At which biaxial strain in the (0001) plane does the volume per atom of Cd4Hg2Te5Se (P3m1) come to 34.262 Å³, within 0.090 Å³? This is answered with calculations using PBEsol in VASP 6.6.1. At settings other than -2.4, -1.2, 0, +1.2 and +2.4 %, no runs could be done.

The first run, at 0 %, gives 33.346 Å³. Up to this point the value was too low. It is known that stretching a crystal usually gives it more volume, so the search moved to +2.4 % and obtained 34.240 Å³. The result lies close enough to 34.262 Å³ to count as a match, and the search stopped here.